# Finding the strain along [11-20] under uniaxial stress that gives GaSe (P-6m2) a target minimum direct gap

Calculations with PBE+D3(BJ) in VASP are used to find out at which strain along [11-20] under uniaxial stress the minimum direct gap of GaSe (P-6m2) equals 0.90 eV, to within 0.02 eV. Calculations are possible at -3, -2, -1 and 0 %. Settings in between these values are not covered.

A first run is made at -3 %. It gives 1.02 eV. The first run used the setting at one end of the available range, and its result was too high. Only settings on one side of it remain, so the next run uses -2 %, which gives 0.93 eV.

The direction was right, and the next run goes further along it, to -1 %. The result there is 0.85 eV. At this point the search stops with no match. The results for -2 % and -1 % enclose the target of 0.90 eV, but both lie outside the tolerance, and no setting exists between them. The closest result belongs to -2 %, which gives 0.93 eV. A straight line through the two results meets the target at about -1.6 %.